## Finding the biaxial strain in the (110) plane at which CdZnS2 (P-4m2) reaches a target mean nearest-neighbour distance

We want a mean nearest-neighbour distance of 2.4043 Å for CdZnS2 (P-4m2), within 0.0010 Å. The setting to change is the biaxial strain in the (110) plane. All runs are Stillinger-Weber calculations in LAMMPS. Only a fixed set of settings can be used. These are -1.6, -0.8, 0, +0.8 and +1.6 %.

We start at 0 %. The result is 2.4169 Å. So far the result is too high. Because stretching a crystal usually moves its atoms apart, the next setting is -1.6 %. It gives 2.4047 Å. This is close enough to 2.4043 Å. The search ends after two runs.